Which pressure yields the wanted lattice parameter a in ZnSO4 (F-43m)

At what pressure does the lattice parameter a of ZnSO4 (F-43m) reach 7.680 Å, within 0.009 Å? Calculations with PET-OMat-S in UPET answer this. Only 0, 1.5, 3, 4.5 and 6 GPa are open to calculation.

The first run, at 0 GPa, gives 7.856 Å. Current value: too high. Because pressure usually shortens the lattice parameters, we move to 1.5 GPa. Result: 7.804 Å. A straight line through the last two runs reaches the target near 5.1 GPa. The nearest available setting is 4.5 GPa, which gives 7.715 Å. By a linear estimate, the target lies at about 5.7 GPa. The closest available setting is 6 GPa, and it gives 7.676 Å. That is within the tolerance, so no further run is needed. Total: four runs.